Adjusting the share of Sc replaced by Y to reach a set formation energy in Sc2InN3 (Pmmm)

We sought the share of Sc replaced by Y at which the formation energy of Sc2InN3 (Pmmm) reaches -1.1011 eV/atom to within 0.0070 eV/atom, using MACE-MPA-0 calculations in MACE. Runs are available at 0, 25, 50, 75 and 100 % and at no other settings.

An initial calculation at 25 % returned -1.1241 eV/atom. With the value too low and only one run available, the direction was uncertain, so a second calculation was carried out at 0 %. It gave -1.1950 eV/atom. The last step moved in the wrong direction, so the next calculation was made on the other side, at 50 %. It gave -1.1056 eV/atom. With this value inside the tolerance, the search was concluded.

The following table gathers every run mentioned in this section, arranged in the order in which each was made.

```
share replaced (%)  formation energy (eV/atom)
25                                     -1.1241
0                                      -1.1950
50                                     -1.1056
```